## Finding the share of Ga replaced by Cd that gives GaSb (zinc blende) the wanted lattice parameter a

Here's a search for the share of Ga replaced by Cd at which GaSb (zinc blende) has a lattice parameter a of 6.277 Å (tolerance 0.004 Å). All runs are PBE, done in SIESTA 5.4.2. Keep in mind that runs are only possible at 0, 6.25, 12.5 and 25 %, so the answer has to be one of those settings.

First run: 12.5 %, giving 6.296 Å.

Too high. With only one point it isn't clear which way to move, so I tried 6.25 % next and got 6.275 Å.

Good enough, as it's inside the tolerance, and the search ends there.

Interpolated between the runs, the setting for exactly 6.277 Å is about 6.85 %.